My goal was a density of 9.041 g/cm³ for HfTiC2 (C2/m), within 0.030 g/cm³, by adjusting the biaxial strain in the (100) plane. I did the calculations in VASP at the r2SCAN level. Runs are possible only at 0, +1.2, +2.4 and +3.6 %.

At 0 %, the first result was 9.141 g/cm³. The value so far was too high. Since stretching a crystal usually lowers its density, I knew which side to go to, and the next run at +1.2 % gave 8.982 g/cm³. I ended without a setting that works. 0 % and +1.2 % are adjacent settings whose results bracket 9.041 g/cm³, yet both miss the tolerance. +1.2 % comes closest at 8.982 g/cm³, and interpolating linearly puts the target near +0.8 %.